Goal: a volume per atom of 27.65 Å³ for In5As3P2 (Imm2), within 0.05 Å³, by adjusting the biaxial strain in the (010) plane. Calculations: PET-MAD-S 1.6, UPET 0.3.1. I have -1, 0, +1 and +2 % to choose from when setting up runs, and nothing in between.

The first run, at 0 %, gives 27.29 Å³. The result so far is too low. Since stretching a crystal usually gives it more volume, I moved to +2 %, which gives 28.00 Å³.

From a linear estimate over the last two runs, the target should be near +1.0 %. The nearest setting I can use is +1 %: 27.64 Å³. This meets the target of 27.65 Å³ within the tolerance, and I stopped after three runs.